**Adjusting the share of Nb replaced by Ta to set the Debye temperature of Nb (bcc)**

We determine, through calculations with PET-OMAD-S in UPET 0.3.1, the share of Nb replaced by Ta at which the Debye temperature of Nb (bcc) equals 168.9 K within 4.0 K. Because the runs could be performed only at 0, 25, 50, 75 and 100 %, the search for the wanted value is restricted to these settings.

A first calculation at 50 % gives 162.6 K. The result lies below the target, and with only one run the direction is unknown, so a second run follows at 75 %, giving 161.2 K. The direction was wrong, so the next run is placed on the other side, at 25 %, and gives 180.4 K. The search ended without a match. The target of 168.9 K lies between the results for 25 % and 50 %, which are adjacent among the available settings, yet both miss it by more than the tolerance. The nearest result is 162.6 K, for 50 %, and linear interpolation places the target at about 41 %.